## Adjusting biaxial strain in the (001) plane to reach a chosen in-plane stress in SiGe (P2_1/m)

For SiGe (P2_1/m), the in-plane stress depends on the biaxial strain in the (001) plane. Runs with MACE-MPA-0 in MACE find the biaxial strain in the (001) plane that gives 3.1 GPa, within 0.3 GPa. Calculations can be done at -2, -1, +1 and +2 % and at no other setting.

First run at −1 %. Result: −1.7 GPa. Result so far: too low. From physics, more stretching needs more tensile stress. The search therefore continues with +1 %, which gives 1.6 GPa.

The last two runs define a straight line. It meets the target near +1.9 %. The closest setting is +2 %, which gives 3.1 GPa. This lies within the tolerance. The search is complete after three runs.